At which shear strain between [11-20] and [1-100] does the minimum direct gap of ZnCd3Se4 (P3m1) reach 0.47 eV, within 0.01 eV? This is answered by calculations with PBE in VASP. Calculations are available only at the following settings: 0, +1.5, +3 and +4.5 %.

A first calculation at 0 % returns 0.55 eV. The value obtained at the extreme setting used first is too high. This leaves only the settings on one side to be examined, beginning with +3 %, for which the calculation gives 0.50 eV. The last two runs, joined by a straight line, point to roughly +4.8 %. The closest setting that can be used is +4.5 %, and it yields 0.47 eV. The result lies close enough to the target of 0.47 eV, and the search stops after three runs.